The task is to find, among 12 crystals that contain indium, a crystal with a minimum direct gap of 0.446 eV within 0.080 eV. We calculate one candidate after another with optB88-vdW, using SIESTA. We first relax all structures with PBE and then carry out the calculations on them. For every candidate, the mean atomic mass is already known. The table shows these values.

```
candidate         mean atomic mass (u)
Y2ScInN4 (Cm)                       49
AlIn4N5 (R-3m)                      56
In2Se3 (Cc)                         93
ScAlIn2N4 (P4mm)                    45
AlInP2 (P3m1)                       51
ScGaIn2O6 (R3)                      44
Ga3InP4 (R3m)                       56
LiInS2 (R3m)                        46
Ga4InN5 (R3m)                       46
AlGaInAs3 (Imm2)                    73
Al3InO6 (R3)                        29
ScIn5N6 (Pmm2)                      59
```

Among crystals that contain indium, a higher mean atomic mass mostly goes with a smaller minimum direct gap, according to earlier results. This guides which candidate I pick next.

1. The first candidate is Y2ScInN4, and its minimum direct gap is 1.379 eV.
2. Since the last value is too high, the next candidate is ScIn5N6, with a higher mean atomic mass of 59 u. We obtain 0.310 eV.
3. This is below the target, so we pick a crystal with a lower mean atomic mass next: AlIn4N5, with a mean atomic mass of 56 u. It gives 0.436 eV.

This matches 0.446 eV within the tolerance, so the search ends here after three runs.